Goal: among 9 crystals of two elements, a crystal with a mean nearest-neighbour distance of 2.7931 Å (within 0.0500 Å). Each candidate was run singly with PET-OMat-S in UPET 0.3.1. Known beforehand, the mean atomic mass of each candidate is listed below.

| candidate | structure | mean atomic mass (u) |
|---|---|---|
| ScTa | P-3m1 | 113.0 |
| SiC11 | Cm | 13.4 |
| V2C | Fd-3m | 38.0 |
| InCl | Cmcm | 75.1 |
| Mg2Nb | Fddd | 47.2 |
| HfO2 | rutile | 70.2 |
| SiC5 | P3m1 | 14.7 |
| SiSn | P2_1 | 73.4 |
| W4Mo | R-3m | 166.3 |

Previous results for crystals of two elements had shown that the mean nearest-neighbour distance was mostly larger where the mean atomic mass was higher. This was used to pick candidates. The first crystal calculated was V2C, with a result of 2.0128 Å. The last result was below the target. Next was ScTa, chosen for its higher mean atomic mass of 113.0 u, and it gave 3.0186 Å. Result too high. Moved to a lower mean atomic mass with InCl (75.1 u): 2.8725 Å. A straight line through the last two results put the target at a mean atomic mass of about 54.5 u. Of those left, Mg2Nb came nearest (47.2 u) and gave 2.8140 Å. Its result lay within the tolerance, so this was the crystal looked for. The search ended after four runs.